Finding the strain along [1-100] under uniaxial stress that gives Si3Ge5 (P3m1) a target maximum zone-centre phonon frequency without LO shift

This search asks at which strain along [1-100] under uniaxial stress the maximum zone-centre phonon frequency without LO shift of Si3Ge5 (P3m1) reaches 467 cm⁻¹, within 1 cm⁻¹. PBEsol calculations in the unnamed plane-wave code answer it. A run is possible at 0, +1.2, +2.4 and +3.6 %, and at no setting in between or beyond.

The first run, at +3.6 %, gives 460 cm⁻¹. A value that is too low at the outermost setting leaves only one direction open. The search therefore tries +1.2 % next and obtains 469 cm⁻¹. Runs at +1.2 % and +3.6 % lie on either side of the target. The next run, at +2.4 % between them, returns 464 cm⁻¹. The search ends without a match. The target of 467 cm⁻¹ lies between the results for the neighbouring settings +1.2 % and +2.4 %, yet both miss the tolerance. Of the two, +1.2 % comes closest with 469 cm⁻¹. Linear interpolation puts the target at roughly +1.7 %.